Here's a search through 13 crystals of the CsCl type for a density of 6.7 g/cm³ (tolerance 0.3 g/cm³). Each density is an LDA calculation in SIESTA, done one candidate at a time.

Here are the candidates with their known mean atomic mass:

| candidate | mean atomic mass (u) |
|---|---|
| HfRu | 140 |
| AlRh | 65 |
| ZrRu | 96 |
| TaCo | 120 |
| ZnCo | 62 |
| GaNi | 64 |
| YIn | 102 |
| CoPb | 133 |
| TlP | 118 |
| TiZn | 57 |
| InTe | 121 |
| TiRu | 74 |
| HfCu | 121 |

For crystals of the CsCl type, earlier results suggest that those with a higher mean atomic mass mostly have a higher density too. That helps narrow down which candidate to try.

Starting with TiRu, the calculated density is 8.9 g/cm³. That's too high, so next is a crystal with a lower mean atomic mass: TiZn, at 57 u. It gives 6.6 g/cm³. It's within the tolerance, so this is the one. Total: two runs.